This search looked for the biaxial strain in the (11-20) plane that brought the minimum direct gap of In2O3 (R-3c) to 1.20 eV, with a tolerance of 0.01 eV, using LDA in Quantum ESPRESSO 7.5. Before these calculations, the structures had been relaxed with r2SCAN. Calculations could be carried out only at -1.5, -0.75, 0, +0.75 and +1.5 %.

A first calculation was made at +0.75 %. The result was 1.07 eV. Being too low, the first result alone did not indicate which way to move. A second run at -0.75 % gave 1.17 eV. The last two runs, joined by a straight line, pointed to about -1.20 %. At -1.5 %, the closest available setting, the result was 1.20 eV. With the result within the tolerance around the target of 1.20 eV, the search was complete after three runs.